## Finding the biaxial strain in the (100) plane that gives BaTi2PbO6 (Pmm2) the wanted minimum direct gap

This entry searches for the biaxial strain in the (100) plane at which the minimum direct gap of BaTi2PbO6 (Pmm2) is 2.575 eV, allowing 0.005 eV. PBE calculations in GPAW 26.7.0 with local orbitals supply the values. For reference, the settings that can be run are -3, -1.5, 0, +1.5 and +3 %. Values in between cannot be computed directly.

First run: at -3 %, the value is 2.521 eV. The value from the first run, taken at an end of the range, was too low. The settings left to try all lie on the same side of it. Of these, 0 % is next, with a result of 2.611 eV. From the last two runs, a linear estimate gives -1.2 %. The closest setting available is -1.5 %, and it gives 2.573 eV. This meets the target of 2.575 eV within the tolerance, which ends the search.